Task: find the shear strain between [110] and [001] at which BN (zinc blende) has a minimum direct gap of 8.55 eV (tolerance 0.02 eV). Method: PBEsol, in the unnamed code. The admissible settings are 0, +0.75, +1.5 and +2.25 %, and no others.

First result, at 0 %, is 8.81 eV.

Since the first run already sat at an end of the range and came out too high, every remaining candidate lies on one side of it. Next: +1.5 %. Result: 8.54 eV.

This is close enough to the target, and the search ends here after two runs.